The question is which biaxial strain in its plane gives HfSeS (single layer) a mean nearest-neighbour distance of 2.6135 Å, within 0.0010 Å. It is answered by calculations with MACE-MPA-0, carried out in MACE. Calculations are available only at the following settings: 0, +0.8, +1.6 and +2.4 %.

The first setting tried is 0 %, and the value there is 2.5989 Å. It is known that stretching a crystal usually moves its atoms apart. With the current value too low, the next run therefore uses +1.6 % and returns 2.6139 Å.

This value is acceptable, being within the tolerance, and the search concludes with two runs in all. Interpolated between the runs, the setting for exactly 2.6135 Å is about +1.557 %.